There are 8 films that contain oxygen to choose from. The aim is an electron affinity of 3.4 eV, within 0.1 eV. Candidates are calculated one after the other with revPBE in SIESTA.

We begin with known results. Earlier calculations provide the band gap of each candidate, as listed below.

<table>
<tr><th>candidate</th><th>crystal structure</th><th>film</th><th>band gap (eV)</th></tr>
<tr><td>HfO2(100)</td><td>P4_2/nmc</td><td>5.4 Å</td><td>2.8</td></tr>
<tr><td>YTaO4(100)</td><td>I-4m2</td><td>4.0 Å</td><td>4.3</td></tr>
<tr><td>In2O3(0001)</td><td>R-3c</td><td>9.8 Å</td><td>1.4</td></tr>
<tr><td>Ag6SO2(111)</td><td>–</td><td>8 Å, S at the surface</td><td>0.9</td></tr>
<tr><td>TiO2(001)</td><td>C2/m</td><td>12.5 Å</td><td>2.5</td></tr>
<tr><td>Ag6SeO2(111)</td><td>–</td><td>8 Å, Se at the surface</td><td>0.9</td></tr>
<tr><td>Nb2O5(100)</td><td>C2/m</td><td>19.4 Å</td><td>1.3</td></tr>
<tr><td>NaBiO2(001)</td><td>C2/c</td><td>7.2 Å</td><td>1.3</td></tr>
</table>

Among films that contain oxygen, a larger band gap mostly goes with a smaller electron affinity. We use this to guide the search. First, Nb2O5(100) is calculated. Its electron affinity is 4.3 eV. The result lies above the target. We therefore turn to a crystal with a larger band gap: TiO2(001), at 2.5 eV. Its value is 4.2 eV. Too high. We move to a larger band gap and select HfO2(100), with 2.8 eV. There the value is 1.9 eV. This search closes without a result after three runs. Its guiding rule and the values found so far point to a band gap above 2.5 eV and below 2.8 eV. No candidate left untried lies in that window. The best approach was 4.2 eV, for TiO2(001).